Suppose we need the mean nearest-neighbour distance of CdO (rock salt) to be 2.3569 Å, within 0.0008 Å. Calculations with r2SCAN in VASP tell us which strain along [001] under uniaxial stress achieves this. Calculations are available only at the following settings: 0, +0.75, +1.5 and +2.25 %.

The first run, at 0 %, gives 2.3620 Å. Starting at the limit of the range, the first run gave too high a value. The remaining settings all lie on one side of it. Of these, +0.75 % comes next. Its run gives 2.3565 Å. That is close enough to the target of 2.3569 Å, and the search stops. Interpolated between the runs, the setting for exactly 2.3569 Å is about +0.695 %.